To identify which of 10 thallium-doped crystals has a maximum gap near the Fermi level of 0.35 eV, within 0.08 eV, candidates are calculated singly with r2SCAN in the unnamed plane-wave code.

Earlier calculations give the following values of distance to the site's neighbours for the candidates.

```
candidate    crystal structure                      defect  mean distance to neighbours (Å)
SiSn6O8                  F-43m  Tl-doped, cell of 30 atoms                            2.375
SiB3                      Imma  Tl-doped, cell of 64 atoms                            2.181
AlAgO2                P6_3/mmc  Tl-doped, cell of 32 atoms                            2.162
CdP2                    Pna2_1  Tl-doped, cell of 24 atoms                            2.751
SiN2                      Pa-3  Tl-doped, cell of 48 atoms                            2.153
InAg2BSe4                  I-4  Tl-doped, cell of 32 atoms                            2.693
GaCuSe2                  I-42d  Tl-doped, cell of 32 atoms                            2.661
Al4C3                     R-3m  Tl-doped, cell of 49 atoms                            2.088
In4CuAg3Te8                P-4  Tl-doped, cell of 32 atoms                            2.895
BaIn2O4                 P2_1/m  Tl-doped, cell of 28 atoms                            2.298
```

As a guide, earlier data on thallium-doped crystals show that the maximum gap near the Fermi level is mostly smaller for those whose distance to the site's neighbours is larger.

The first candidate is Tl-doped SiN2, with a calculated maximum gap near the Fermi level of 4.49 eV. Too high. Moving to a larger distance to the site's neighbours, the next candidate is Tl-doped In4CuAg3Te8 (2.895 Å), with a result of 0.28 eV. This lies inside the tolerance, which identifies this crystal as the one sought.